Strain along [010] under uniaxial stress and the transverse strain of CoNi2Si6 (Immm)

For CoNi2Si6 (Immm), the question is which strain along [010] under uniaxial stress gives a transverse strain of 0.744 % within 0.070 %. Each run is a PBEsol calculation in the unnamed plane-wave code. The answer is limited to the computed settings, which are -2, -1, +1 and +2 %.

First run: +2 %, giving -0.738 %. The value so far is too low. Since a crystal that is stretched in one direction usually shrinks across it, the next run uses -1 %, which gives 0.378 %.

By linear estimate from the last two runs, the target lies near -2.0 %. The run at -2 %, the closest setting available, gives 0.740 %. With this run the target of 0.744 % is reached within the tolerance, after three runs in all.

The table that follows lists each run described above, in order.

| strain (%) | transverse strain (%) |
|---|---|
| 2 | -0.738 |
| -1 | 0.378 |
| -2 | 0.740 |